YCl3 (single layer): vary biaxial strain in its plane until the minimum direct gap is 5.15 eV (tolerance 0.01 eV). Calculated with PBE using GPAW 26.7.0. Runs are available only at -1.5, -0.75, 0, +0.75 and +1.5 %.

At -1.5 %: 5.01 eV. Result of the first run is below the target. That run already sat at the limit of the range, so the search can only move one way. -0.75 % gives 5.06 eV.

Estimate by straight line: +0.60 %. Next run at +0.75 %: 5.15 eV. This is within the tolerance around the target of 5.15 eV, so the search ends here after three runs.